In this example we search 15 crystals of three elements for one with a maximum atomic spin moment of 2.3 μB, within 0.2 μB. Each candidate's maximum atomic spin moment is calculated in turn with PBE+U in VASP.

Earlier calculations give the volume per atom for every candidate, as shown here.

| candidate | structure | volume per atom (Å³) |
|---|---|---|
| Na7Cr5O12 | C2/m | 10.9 |
| EuCuC4 | I4/mmm | 13.8 |
| EuZrF6 | Cmme | 14.4 |
| Y4Ni3O10 | I4/mmm | 11.3 |
| Mn5CuO8 | I-4m2 | 11.4 |
| MgMnSe2 | P-4m2 | 27.0 |
| GdZn3As3 | Pnma | 21.0 |
| Co3RhO6 | Pc | 10.1 |
| Fe2GeO5 | Cmc2_1 | 11.2 |
| VGa3O6 | R3 | 10.3 |
| EuZnBr4 | I4_1/a | 31.0 |
| Eu2Ni12P7 | P-6 | 12.8 |
| Mn2Re2O7 | I4_1/amd | 12.1 |
| K2Cr9O19 | C2/m | 11.9 |
| ScMn2O5 | Cmcm | 12.0 |

Among crystals of three elements, a larger volume per atom has mostly gone with a larger maximum atomic spin moment in earlier results, and this helps us decide what to try next. The first candidate is K2Cr9O19. Its maximum atomic spin moment comes out as 2.6 μB. The result is above the target, so the next candidate should have a smaller volume per atom. We choose Fe2GeO5, with 11.2 Å³, and get 4.2 μB. Against the rule of thumb, Fe2GeO5 takes us further from the target. This shows that volume per atom is not the only thing that matters, but we continue. Since the value is too high, we look for a smaller volume per atom. Co3RhO6 has 10.1 Å³, and its result is 2.4 μB. The result is near enough to 2.3 μB, and this crystal is the one we wanted.